Sequential PBEsol calculations in SIESTA 5.4.2 are used to identify, among 9 crystals that contain aluminium, a crystal with a minimum direct gap of 0.4 eV within 0.1 eV. All structures had been relaxed with PBE prior to these calculations. The mean atomic mass of each candidate is known beforehand and listed below.

\begin{tabular}{lr}
\hline
candidate & mean atomic mass (u) \\
\hline
AlSbO4 (P3\_121) & 35.46 \\
Ga3AlAs4 (Amm2) & 66.98 \\
Al2BAsN4 (Pm) & 24.47 \\
Sc2Al3InN6 (Amm2) & 30.81 \\
Al2AsP (P3m1) & 39.96 \\
ScAlGa2N4 (Pm) & 33.43 \\
Ti2AlPt2P (R3m) & 90.64 \\
Sc2Al5BN8 (P3m1) & 21.73 \\
ScAlBN3 (P3m1) & 20.79 \\
\hline
\end{tabular}

Earlier results for crystals that contain aluminium show that a higher mean atomic mass mostly accompanies a smaller minimum direct gap. This trend guides the choice of candidates.

For Sc2Al5BN8, the first candidate, the calculated minimum direct gap is 2.6 eV.

The next candidate, Ga3AlAs4, has a higher mean atomic mass of 66.98 u, chosen because the last result was too high. Its result is 0.4 eV.

As this result lies within tolerance of the target value, this crystal is the one sought.